A screen of crystals that contain aluminium for a chosen mean nearest-neighbour distance

Which of 12 crystals that contain aluminium has a mean nearest-neighbour distance of 2.537 Å, within 0.010 Å? We calculate the mean nearest-neighbour distance with PBEsol in VASP 6.6.1, one candidate at a time.

For every candidate, we already know the mean atomic mass:

| candidate | mean atomic mass (u) |
|---|---|
| Al4CuAu (I422) | 61.41 |
| Sc2AlRuO6 (P4/mmm) | 31.40 |
| AlGa4Sb5 (I-4m2) | 91.47 |
| TiNbAl2Ru (I4mm) | 59.16 |
| AlCo2Cu2 (Imm2) | 54.39 |
| AlCo2Ag (Heusler) | 63.18 |
| Al3Cu2 (R-3m) | 41.61 |
| Al6CoNi3 (P3m1) | 39.69 |
| Al4SbP3 (P-43m) | 40.33 |
| TiAl (CsCl type) | 37.42 |
| Al7GaAu4 (R3m) | 87.21 |
| InAlSb2 (C222) | 96.33 |

For crystals that contain aluminium, a higher mean atomic mass mostly means a larger mean nearest-neighbour distance. We use this to choose the next candidate.

First candidate: InAlSb2. Result: 2.862 Å. This is too high. So the next crystal should have a lower mean atomic mass. We take AlCo2Ag, with mean atomic mass 63.18 u. It gives 2.531 Å. The result is within the tolerance of the target. We have found the crystal.